## Search over the biaxial strain in the (0001) plane for a target density in CaV2As2 (P-3m1)

Objective: the biaxial strain in the (0001) plane at which CaV2As2 (P-3m1) has a density of 4.95 g/cm³, to within 0.01 g/cm³. Method: SevenNet-0 as implemented in SevenNet 0.13.0. Calculations are available only at the following settings: -0.75, 0, +0.75 and +1.5 %.

The first setting, 0 %, yields 4.99 g/cm³. It is known that stretching a crystal usually lowers its density. As the value so far is too high, the search moves to +1.5 %, which gives 4.91 g/cm³. From a straight line through the last two runs, the target lies at about +0.75 %. The run at +0.75 %, the closest available setting, gives 4.95 g/cm³. The target of 4.95 g/cm³ is thus reached within tolerance after three runs.

All runs described above are listed below in the order performed.

```json
[
  {"strain (%)": 0, "density (g/cm³)": 4.99},
  {"strain (%)": 1.5, "density (g/cm³)": 4.91},
  {"strain (%)": 0.75, "density (g/cm³)": 4.95}
]
```